Which of 11 crystals of three elements has a maximum zone-centre phonon frequency without LO shift of 376 cm⁻¹, to within 30 cm⁻¹? To find out, the maximum zone-centre phonon frequency without LO shift is calculated for one candidate at a time with PBEsol in the unnamed plane-wave code.

Here are the candidates alongside their mean nearest-neighbour distance, as found in earlier calculations.

```
candidate         mean nearest-neighbour distance (Å)
Pd6SiGe2 (P-62m)                                 2.49
Sc2GeTe4 (I-4m2)                                 2.88
AlIn2Sb3 (Imm2)                                  2.72
LiNbS3 (R3c)                                     2.36
GaIn5N6 (P3m1)                                   2.10
Ga2In5Sb7 (R3m)                                  2.75
MgSO4 (Cmcm)                                     1.57
AlInIr6 (P4/mmm)                                 2.70
TaSi3C4 (P3m1)                                   1.92
SiPbO4 (F-43m)                                   1.68
B4AsP3 (R3m)                                     1.96
```

Previous results for crystals of three elements suggest a useful rule: where the mean nearest-neighbour distance is larger, the maximum zone-centre phonon frequency without LO shift is mostly lower. The search makes use of this. The search opens with LiNbS3, and the result is 446 cm⁻¹. That is too high, so the next candidate should have a larger mean nearest-neighbour distance: Pd6SiGe2, with 2.49 Å. It gives 366 cm⁻¹. This is the crystal being sought, so the search ends here.